Goal: among 9 crystals that contain molybdenum, find one whose Young's modulus is 198 GPa within 1 GPa. Method: rev-vdW-DF2 calculations in VASP, one candidate after another. Each candidate's volume per atom is known from earlier calculations. The values are:

```
candidate   structure  volume per atom (Å³)
Zn3Mo      Cu3Au type                14.188
ZrMo2O8         P-3m1                16.228
MoTeSe         P6_3mc                22.765
MoS2         P6_3/mmc                17.840
WMoTe2S2        P-6m2                21.310
WMoTe2Se2       P-6m2                22.856
MoTe2        P6_3/mmc                25.349
WMoSe4          P-6m2                20.552
WMo3S8          P-6m2                17.877
```

The choice is guided by earlier results for crystals that contain molybdenum. In these, the crystals with a larger volume per atom mostly have a lower Young's modulus. First, WMo3S8 is calculated. The result is a Young's modulus of 100 GPa. The result is below the target. The next choice is a crystal with a smaller volume per atom: Zn3Mo, at 14.188 Å³. It gives 198 GPa. This matches the target of 198 GPa within the tolerance, so this crystal is the one we are looking for.